The target is a transverse strain of −0.210 % for In2Fe4Co (R-3m), within 0.040 %. The setting to vary is the strain along [0001] under uniaxial stress. Each run uses PBEsol in VASP 6.6.1. The available settings are -1.5, -0.75, +0.75 and +1.5 %. No others can be used.

First run: at +1.5 %, the value is −0.404 %. The value so far is too low. We know that a crystal that is stretched in one direction usually shrinks across it. The next setting is therefore +0.75 %. It gives −0.199 %.

That lies within the tolerance. The search took two runs. Between the runs, the value would be exactly −0.210 % near +0.790 %.